# Finding the biaxial strain in the (001) plane that gives Ta3PtSi4 (Pm) the wanted mean nearest-neighbour distance

We searched for the biaxial strain in the (001) plane that brings the mean nearest-neighbour distance of Ta3PtSi4 (Pm) to 2.457 Å within 0.002 Å, calculating each setting with PBEsol in the unnamed plane-wave code. Calculations are available only at -1, 0, +1 and +2 %, so the answer is limited to these settings.

At 0 %, the starting point, the result is 2.470 Å.

The value so far is too high, and since stretching a crystal usually moves its atoms apart, the next run moved to −1 %, which gave 2.458 Å. The result falls within the tolerance, so no further runs are needed. In total the search took two runs.